Searching crystals of three elements for a target mean nearest-neighbour distance

Among 15 crystals of three elements, we look for one whose mean nearest-neighbour distance equals 2.2760 Å to within 0.0300 Å. The mean nearest-neighbour distance is calculated with r2SCAN in the unnamed plane-wave code, one candidate after another.

To steer the search we use the mean atomic mass, which is already known for every candidate, as shown in the table below.

```json
[
  {"candidate": "CaCu2S2", "structure": "P-3m1", "mean atomic mass (u)": 46.3},
  {"candidate": "ZnCd3Se4", "structure": "P3m1", "mean atomic mass (u)": 89.8},
  {"candidate": "ScZnPd", "structure": "Cmcm", "mean atomic mass (u)": 72.3},
  {"candidate": "VRuN", "structure": "I-4m2", "mean atomic mass (u)": 55.3},
  {"candidate": "SnPb3Te4", "structure": "C2/m", "mean atomic mass (u)": 156.3},
  {"candidate": "TaW2C3", "structure": "P-6m2", "mean atomic mass (u)": 97.4},
  {"candidate": "LaAl2Sb2", "structure": "P-3m1", "mean atomic mass (u)": 87.3},
  {"candidate": "Ga2AgAs2", "structure": "Cmmm", "mean atomic mass (u)": 79.4},
  {"candidate": "ZnBeS2", "structure": "R3m", "mean atomic mass (u)": 34.6},
  {"candidate": "Mo5SiB2", "structure": "I4/mcm", "mean atomic mass (u)": 66.2},
  {"candidate": "NbCoSi2", "structure": "P4/mmm", "mean atomic mass (u)": 52.0},
  {"candidate": "TiNiO3", "structure": "R-3", "mean atomic mass (u)": 30.9},
  {"candidate": "Rb2MnS2", "structure": "Ibam", "mean atomic mass (u)": 58.0},
  {"candidate": "Zr2WN3", "structure": "P-3m1", "mean atomic mass (u)": 68.1},
  {"candidate": "Fe2Te3Se", "structure": "Pm", "mean atomic mass (u)": 95.6}
]
```

Among crystals of three elements, a higher mean atomic mass has mostly gone together with a larger mean nearest-neighbour distance in earlier results. We use this trend to decide which candidate to try next.

The search opens with ZnCd3Se4, whose calculated mean nearest-neighbour distance is 2.5785 Å. As the last result is too high, we pick Mo5SiB2, whose mean atomic mass of 66.2 u is lower, and find 2.2916 Å. The calculation for Mo5SiB2 gives 2.2916 Å, which meets the target, so the search ends after two runs.